Finding the pressure that gives MoSi2 (I4/mmm) a target density

We search for the pressure at which the density of MoSi2 (I4/mmm) reaches 6.59 g/cm³ within 0.03 g/cm³, computing each run with PET-OMAD-S in UPET. Runs are possible only at 0, 3, 6 and 12 GPa, and the search therefore stays within this set.

Starting at 0 GPa, we find 6.34 g/cm³. The current value is too low. Since pressure raises the density, the search moves to 6 GPa, which gives 6.53 g/cm³. The last step goes the right way but not far enough, so we continue to 12 GPa. It gives 6.69 g/cm³. The target of 6.59 g/cm³ lies between the results for the neighbouring settings 6 GPa and 12 GPa, but neither result falls within the tolerance. The closest is 6 GPa with 6.53 g/cm³. A straight line between the two results reaches the target at about 8.2 GPa.

The following table records each run in the sequence in which it takes place.

```
pressure (GPa)  density (g/cm³)
0                          6.34
6                          6.53
12                         6.69
```